Finding the pressure that gives ScTa2GaO8 (Imm2) the wanted lattice parameter c

At which pressure does the lattice parameter c of ScTa2GaO8 (Imm2) come to 6.192 Å, within 0.003 Å? Calculations with PET-OMat-S in UPET answer this. For this exercise, the available settings are limited to 0, 2.5, 5, 7.5 and 10 GPa.

A first calculation at 0 GPa yields 6.228 Å.

So far the result is too high, and it is known that pressure usually shortens the lattice parameters. The search therefore continues with 5 GPa and obtains 6.192 Å.

That is close enough to 6.192 Å to lie within the tolerance, so the search stops after two runs.